GeSnS4 (I-4): finding the share of S replaced by Te that gives the wanted lattice parameter c

Goal: a lattice parameter c of 10.3110 Å for GeSnS4 (I-4), within 0.0500 Å, by adjusting the share of S replaced by Te. Calculations: PET-MAD-S 1.6+D3(BJ), UPET. I have 0, 25, 50, 75 and 100 % to choose from when setting up runs, and nothing in between.

I started at 25 %, which gives 10.2280 Å. That is too low, and one run does not show which way to go, so I tried 75 %. It gives 10.9274 Å. The runs at 25 % and 75 % bracket the target. At 50 %, which lies between them, the result is 10.4540 Å. The two neighbouring settings 25 % and 50 % enclose the target of 10.3110 Å, but both results miss it by more than the tolerance. The best I have is 25 %, which gives 10.2280 Å. By linear interpolation, the target would sit at about 34 %.

Here are all the runs described above, in the order I made them.

```
share replaced (%),c (Å)
25,10.2280
75,10.9274
50,10.4540
```